The share of Si replaced by Ge is sought at which the transverse speed of sound of Si5SnN8 (Pm) reaches 4.124 km/s, within 0.030 km/s. This is answered by calculations with PBEsol in the unnamed code. Available settings: 40, 60, 80 and 100 %. No other settings can be run.

The starting point is 60 %. There, 3.811 km/s is found. Too low a value is obtained. One run does not show the direction. A second run is therefore made at 80 %, with 3.640 km/s. By a linear estimate, about 23 % is needed. This is rounded to 40 %. There, 4.106 km/s is obtained. The target of 4.124 km/s is therefore reached within the tolerance. The search stops here.